The task is to find the pressure that brings the maximum zone-centre phonon frequency without LO shift of Si6GeSn (R3m) to 492.44 cm⁻¹, within 0.90 cm⁻¹. Calculations with LDA in CP2K answer it. At present the workflow accepts just the settings 0, 1, 2 and 3 GPa.

The first run, at 0 GPa, gives 485.92 cm⁻¹.

Because the first run starts at the end of the available range and falls short of the target, the search continues only on the remaining side. Setting 2 GPa follows and yields 498.54 cm⁻¹.

The last two runs define a straight line that meets the target at roughly 1.0 GPa. We take 1 GPa, the nearest available setting, and obtain 492.32 cm⁻¹.

This lies within the tolerance, and the search closes after three runs.